# Locating the strain along [100] under uniaxial stress that gives Ti7NbN8 (C2/m) a chosen volume per atom

Target: a volume per atom of 9.469 Å³ for Ti7NbN8 (C2/m), within 0.008 Å³. The setting varied is strain along [100] under uniaxial stress, and each run uses PBEsol in the unnamed code. The choice of setting is confined to -2, -1, 0, +1 and +2 %.

The search starts at −1 %, which gives 9.409 Å³. So far the value is too low. It is known that stretching a crystal usually gives it more volume. Accordingly, +1 % is tried next and gives 9.492 Å³. From the last two runs, a linear estimate places the target at roughly +0.4 %. The run at 0 %, the nearest setting, yields 9.450 Å³. Neither 0 % nor +1 %, adjacent among the available settings, lands within the tolerance of the target value, though 9.469 Å³ lies between their results. Closest: 0 %, giving 9.450 Å³. Interpolating linearly gives roughly +0.5 %.